**Searching crystals of space group R3 for a chosen elastic constant C44**

Here the task was to find, among 12 crystals of space group R3, a crystal with an elastic constant C44 of 15 GPa (tolerance 2 GPa). We worked through them one by one with MACE-MPA-0 calculations in MACE 0.3.16.

The table below gave the volume per atom for every candidate, taken from earlier calculations.

```
candidate  volume per atom (Å³)
Pt3PO4F3                 17.321
Sc2AlGaS6                19.669
KLiBi2O6                 14.367
Ti2CoNiO6                10.555
LuGaO3                   12.146
MgZr2ZnO6                12.084
FeNi3Si4                 10.938
Nb2GeO6                  14.094
Lu2ScAlO6                11.884
LuSc2AlO6                11.397
Y2ScInO6                 13.690
GaIn6Sb7                 35.107
```

We relied on a trend from earlier results for crystals of space group R3: a larger volume per atom mostly came with a lower elastic constant C44.

We picked Sc2AlGaS6 to start with, and it came out at 30 GPa.

Since the result was above the target, we moved to a larger volume per atom and took GaIn6Sb7 (35.107 Å³), which gave 16 GPa.

That matched 15 GPa, which made this the crystal we had been after.